Finding the biaxial strain in the (010) plane that gives Na2CdSnSe4 (C2/m) a chosen band gap

The band gap of Na2CdSnSe4 (C2/m) is to be brought to 0.98 eV, within 0.01 eV, by a suitable choice of biaxial strain in the (010) plane. The calculations use GLLB-SC in GPAW. The calculations start from structures that had been relaxed beforehand with PBEsol. Only the settings -2.25, -1.5, -0.75 and 0 % are available for runs.

A first run is made at 0 %. It gives 0.92 eV. The first run used a setting at one end of the available range, and its result was too low. Only settings on one side of it remain, so the next run uses −1.5 %, which gives 1.05 eV. Drawing a straight line through the two latest points puts the target at roughly −0.69 %. At −0.75 %, the nearest available setting, the result is 0.98 eV. The result lies within the tolerance, and the search stops here.